# Determination of the pressure that yields a target band gap in AlGaBN3 (Cm)

Using Quantum ESPRESSO 7.5 at the rev-vdW-DF2 level, we search for the pressure at which the band gap of AlGaBN3 (Cm) equals 1.499 eV within 0.010 eV. The set of settings at which runs were possible comprises 0, 4, 8 and 16 GPa and no others.

At 8 GPa, the first result is 1.381 eV. The value lies below the target. To establish the direction of change, a second run at 0 GPa is made, giving 1.494 eV. This value lies within the tolerance, and the search therefore ends after two runs.